### Finding the biaxial strain in the (001) plane at which HfTiIr2Si4 (Pm) reaches a target density

This section determines which biaxial strain in the (001) plane brings the density of HfTiIr2Si4 (Pm) to 10.42 g/cm³ within 0.02 g/cm³, using PBEsol in the unnamed code. Calculations are available only at -2, -1, 0, +1 and +2 %.

The initial run is made at +1 % and gives 10.27 g/cm³. So far the value is too low. It is known that stretching a crystal usually lowers its density. The next run accordingly used −1 % and obtained 10.43 g/cm³. The result is close enough to 10.42 g/cm³ to lie within the tolerance, so the search stops here.